For Al2CoNi (Pmm2), the Fermi velocity is to be brought to 3.10 ×10⁵ m/s, within 0.01 ×10⁵ m/s, by choice of strain along [001] under uniaxial stress. Each run is a calculation with PBE in VASP. Admissible settings: -0.5, 0, +0.5 and +1 %. No intermediate values can be computed.

At 0 %, the first run yields 3.13 ×10⁵ m/s.
Too high, direction unknown. Second run at −0.5 %: 3.17 ×10⁵ m/s.
A straight line through the last two runs reaches the target at about +0.37 %. The nearest available setting is +0.5 %, which gives 3.09 ×10⁵ m/s.
The result lies within the tolerance, and the search stops here, after three runs.